This entry looks for the biaxial strain in the (001) plane at which TiTa3Co8 (P-4m2) has a mean nearest-neighbour distance of 2.420 Å, within 0.003 Å. The runs use PBEsol in VASP. The choice of setting is limited to -3, -2, -1 and 0 %.

The first calculation is done at 0 %. It gives 2.464 Å. A value that is too high calls for a change of setting. It is known that stretching a crystal usually moves its atoms apart. This points to -1 %. With -1 %, the value is 2.445 Å. The next setting comes from a straight line through the last two runs, which gives about -2.3 %. The nearest available choice is -2 %. The run there gives 2.422 Å. This lies close enough to the target of 2.420 Å. The search stops after three runs.